The task was to find, among 16 crystals that contain molybdenum, one whose transverse speed of sound was 1.53 km/s within 0.20 km/s. Candidates were calculated one at a time with PET-OMAD-S in UPET. The known mean atomic mass of all candidates is given below.

```
candidate	structure	mean atomic mass (u)
WMoSn2O10	Pm	48.37
W5MoN6	Imm2	91.60
Ti3MoN4	P-6m2	36.95
V2MoB6	R-3m	29.19
Ti2MoCN2	I4/mmm	38.62
HfTa2MoC4	Pmm2	85.55
MoSiC2	P6_3mc	37.01
Zr2WMoSi4Ge4	Pmm2	72.09
Ta3Mo	Fm-3m	159.70
ZrHfMo4N6	P312	61.46
NbWMoSi6	Fmm2	60.13
Ta3MoN4	P-6m2	86.85
MgMoN2	P-6m2	37.07
Hf2NbMoN4	P-6m2	75.23
TaMoN2	Pmm2	76.23
AlMoN2	P3m1	37.74
```

Earlier results for crystals that contain molybdenum showed that those with a higher mean atomic mass mostly had a lower transverse speed of sound, and this guided the choice.

First, Ti3MoN4 was calculated and gave 5.57 km/s. This was too high, so the next candidate had a higher mean atomic mass: W5MoN6, at 91.60 u. It gave 2.77 km/s. Since the result was too high, we chose Ta3Mo, with a higher mean atomic mass of 159.70 u. It gave 1.49 km/s. This was the crystal the search had been looking for, found after three runs.